At which strain along [001] under uniaxial stress does the volume per atom of SnSb2Te4 (I-4m2) come to 32.251 Å³, within 0.040 Å³? We answer this with PBEsol calculations in VASP 6.6.1. The settings we can compute are limited to -3, -2, -1 and 0 %.

Our first run is at -2 % and gives 31.973 Å³. The value so far is too low. Since stretching a crystal usually gives it more volume, the next setting to try is 0 %, which gave 32.572 Å³. A linear estimate based on the last two runs gives about -1.1 %. The closest available choice is -1 %, which yields 32.275 Å³. With that, the result is within the tolerance and the search is done.